Search of crystals that contain hafnium for a target bulk modulus

Candidates: 9 crystals that contain hafnium. The bulk modulus of each is calculated in turn with PET-MAD-S 1.6 in UPET until one reaches 147.55 GPa within 6.00 GPa. Formation energy for each candidate, from earlier calculations:

| candidate | structure | formation energy (eV/atom) |
|---|---|---|
| HfGe5N8 | I-4 | −0.35 |
| HfZn3AlGa2 | C2/c | −0.17 |
| Zr3Hf2SiCN3 | Imm2 | −1.38 |
| Hf2VCN2 | Immm | −1.44 |
| Hf4CN3 | Pm-3m | −1.76 |
| Hf2CN | P4/mmm | −1.58 |
| ZrHf5 | P-6m2 | 0.00 |
| HfSnC2 | P-4m2 | 0.19 |
| Zr3HfN4 | P-6m2 | −1.96 |

Within crystals that contain hafnium, earlier results link a higher formation energy to a lower bulk modulus in most cases. The selection relies on this.

The search starts with Zr3Hf2SiCN3, which gives 192.14 GPa. The result is above the target, so the next candidate has a higher formation energy: HfGe5N8, at −0.35 eV/atom. It gives 186.94 GPa. The last value is too high. Moving to a higher formation energy, the next candidate is HfSnC2, with 0.19 eV/atom. It gives 143.82 GPa. This crystal is the one sought. The search is complete.